Here we search for the biaxial strain in the (100) plane that brings the mean nearest-neighbour distance of Cd4PbSeS4 (I-4m2) to 2.5293 Å, to within 0.0020 Å. Each trial is a calculation with LDA in VASP. Only -3, -1.5, 0, +1.5 and +3 % are available as settings for the runs, and any answer must be chosen from among them.

The first run is made at 0 % and gives a value of 2.5475 Å. Since the result so far is too high and since stretching a crystal usually moves its atoms apart, the sensible next step is -3 %. Running it gives 2.5249 Å. The target now lies between the results at -3 % and 0 %, so the next run is at -1.5 %, which lies between them. It gives 2.5351 Å. The target 2.5293 Å lies between the results for -3 % and -1.5 %, which are neighbouring settings, yet neither result falls within the tolerance. The closer of the two is -3 %, with 2.5249 Å. A straight line between the two results would reach the target at about -2.4 %.